## Searching among crystals of space group I-4 for a crystal with a chosen minimum optical phonon frequency

Calculations at the PET-MAD-S 1.6 level in UPET are used here to find, one by one, which of 15 crystals of space group I-4 has a minimum optical phonon frequency of 95.75 cm⁻¹, within 7.00 cm⁻¹. Each candidate's mean nearest-neighbour distance, taken from earlier calculations, appears in the following table.

| candidate | mean nearest-neighbour distance (Å) |
|---|---|
| Cu2GePbS4 | 2.3518 |
| GaCu2BS4 | 2.0764 |
| Li2AlGaTe4 | 2.6611 |
| MgZnSnSe4 | 2.4920 |
| AlGaAg2Se4 | 2.4674 |
| Si5CN8 | 1.6441 |
| Cu2HgSnSe4 | 2.4674 |
| MgCu4S5 | 2.2570 |
| CdGePbSe4 | 2.4989 |
| MgCu2SnTe4 | 2.6372 |
| LiZnPS4 | 2.1471 |
| AlGaAg2S4 | 2.3405 |
| AlInAg2Te4 | 2.6981 |
| AlGa4N5 | 1.9177 |
| AlGaAg2Te4 | 2.6756 |

Guiding the choice is a rule from earlier results for crystals of space group I-4: as mean nearest-neighbour distance rises, minimum optical phonon frequency mostly falls. For the first candidate, AlInAg2Te4, the minimum optical phonon frequency comes out at 30.99 cm⁻¹. The value lies below the target. A candidate with a smaller mean nearest-neighbour distance is needed. AlGaAg2Se4, at 2.4674 Å, gives 32.94 cm⁻¹. Too low. Next is LiZnPS4, whose mean nearest-neighbour distance of 2.1471 Å is smaller, with a result of 91.18 cm⁻¹. Being within the tolerance, this crystal concludes the search.